At which biaxial strain in the (0001) plane does the in-plane stress of Fe2BiSbO6 (R3) come to 4.3 GPa, within 0.4 GPa? The question was answered with PBEsol calculations carried out in VASP. Runs are available at -1.5, -0.75, +0.75 and +1.5 % and at no other settings, which means the setting in question can only be one of these.

At +0.75 %, the first value obtained is 2.1 GPa.

It is known that more stretching needs more tensile stress. With the current value too low, this pointed the search toward +1.5 %, and the run there gave 4.3 GPa. Since the value is within the tolerance, the search ends at this run, having used two runs in total.